The question addressed is which of 10 crystals of space group R3m that contain sulfur has an effective electron mass of 0.146 mₑ, within 0.020 mₑ. The effective electron mass is calculated one candidate at a time with LDA in CP2K. Earlier calculations provide the minimum direct gap of every candidate, as shown below.

```json
[
  {"candidate": "CdPbSeS", "minimum direct gap (eV)": 1.175},
  {"candidate": "Sc2TeSeS", "minimum direct gap (eV)": 1.227},
  {"candidate": "MoSeS", "minimum direct gap (eV)": 1.734},
  {"candidate": "MgHgS2", "minimum direct gap (eV)": 0.572},
  {"candidate": "Cd5Se4S", "minimum direct gap (eV)": 0.393},
  {"candidate": "MgAlGa3CdS8", "minimum direct gap (eV)": 1.474},
  {"candidate": "Sc3InSe3S3", "minimum direct gap (eV)": 1.468},
  {"candidate": "ScBi2SbS6", "minimum direct gap (eV)": 0.568},
  {"candidate": "GaInS2", "minimum direct gap (eV)": 0.825},
  {"candidate": "Zn3CdSe3S", "minimum direct gap (eV)": 1.052}
]
```

For crystals of space group R3m that contain sulfur, it is known from earlier results that a larger minimum direct gap mostly goes with a larger effective electron mass. Candidates are chosen with this in mind. A first calculation was made for Sc3InSe3S3, giving 0.554 mₑ. The last result lies above the target, which points to a crystal with a smaller minimum direct gap. MgHgS2, at 0.572 eV, produces 0.082 mₑ. Since the result was too low, GaInS2 was chosen next for its larger minimum direct gap of 0.825 eV. A value of 0.141 mₑ was obtained. The target of 0.146 mₑ is met by this crystal, so the search is ended here.